What pressure brings the minimum direct gap of HfTi2O6 (C222) to 6.33 eV? We accept anything within 0.01 eV and find it with PBEsol0 calculations in VASP 6.6.1. Before any of this, the structures had already been relaxed with PBE. Keep in mind that runs are possible only at 0, 1, 2 and 4 GPa, and at no other setting.

First we try 0 GPa. The result is 6.15 eV. Starting at the edge of the available settings gave a value below what we want. Nothing lies past that edge, so the search can only continue inward, with 2 GPa. That run gives 6.25 eV.

From the last two runs, a linear estimate says about 3.6 GPa. We go to 4 GPa, as close as we can get, and the result is 6.33 eV. This is close enough to 6.33 eV, and we can stop after three runs.